We seek the strain along [110] under uniaxial stress at which SiC (zinc blende) has a volume per atom of 10.34 Å³. A deviation of 0.02 Å³ is accepted. The volume per atom is calculated with Vashishta, using LAMMPS. Only the settings -3, -1.5, 0, +1.5 and +3 % can be computed. Values between them are not available.

A first calculation at -3 % yields 10.19 Å³. So far the result is too low. It is known that stretching a crystal usually gives it more volume. The search therefore moves to -1.5 %. The value there is 10.27 Å³. A straight line through the two latest results suggests about -0.2 %. Since 0 % is the nearest setting, we run there. It gives 10.35 Å³. This lies within the tolerance of the target, so the search ends.